Solving for biaxial strain in the (10-10) plane at a prescribed density of Mn2SeS (P3m1)

Question: at which biaxial strain in the (10-10) plane does the density of Mn2SeS (P3m1) reach 3.808 g/cm³, within 0.004 g/cm³? Answered by calculations with PET-OMat-S in UPET 0.3.1. Given: calculations can be carried out at -0.8, 0, +0.8 and +1.6 % and at no intermediate or further setting.

At 0 %, the first run gives 3.776 g/cm³. It is known that stretching a crystal usually lowers its density. With the value too low, the search moves to −0.8 %, which gives 3.806 g/cm³. This is close enough to the target, and the search ends here after two runs.